Which of these 9 crystals of space group Pnma has a density of states near the Fermi level of 0.506 states/eV per atom, within 0.010 states/eV per atom? The density of states near the Fermi level is calculated for one candidate at a time with PBE in VASP 6.6.1. Before the calculations, each structure was relaxed with PBEsol.

The table below gives the mean atomic mass of each candidate, which is known beforehand.

| candidate | mean atomic mass (u) |
|---|---|
| TiSe | 63.42 |
| ZrGe | 81.93 |
| PtSi | 111.58 |
| NiSi | 43.39 |
| TiB | 29.34 |
| CoP | 44.95 |
| MnB | 32.87 |
| TiSi | 37.98 |
| PdSi | 67.25 |

Earlier results for crystals of space group Pnma show that those with a higher mean atomic mass mostly have a lower density of states near the Fermi level. We use this to choose the next candidate.

For ZrGe, the first candidate, the calculation gives 0.227 states/eV per atom.

The value falls short, so we pick TiB, with a lower mean atomic mass of 29.34 u. Its result is 0.499 states/eV per atom.

This is the crystal we were looking for, so the search stops here.